Here the task is to find the strain along [100] under uniaxial stress that brings the volume per atom of Mn3Co3Sn2 (P4mm) to 13.891 Å³, with a tolerance of 0.020 Å³. The runs are done with SevenNet-l3i5 in SevenNet. My calculations are limited to the following settings: 0, +0.75, +1.5 and +2.25 %.

My first calculation is at +0.75 %. It gives 13.721 Å³.

The value so far is too low. Since stretching a crystal usually gives it more volume, I move to +2.25 %, which gives 13.889 Å³. That is within the tolerance, so I stop here.